The question is at which pressure the volume per atom of NbInO4 (P-4m2) reaches 11.23 Å³, to within 0.02 Å³. Calculations with MACE 0.3.16 at the MACE-MPA-0 level are used to answer it. Calculations are, however, available only at 0, 2, 4 and 6 GPa, so the answer must be drawn from these settings alone.

A first calculation at 0 GPa produces 11.66 Å³. It is known that pressure lowers the volume per atom. As the result obtained so far is too high, the search moves accordingly to 2 GPa, where the value is 11.50 Å³. On a linear estimate, the target should be met at approximately 5.4 GPa. The closest setting on offer is 6 GPa, and there the result is 11.23 Å³. The result lies within the tolerance, so no further runs are needed.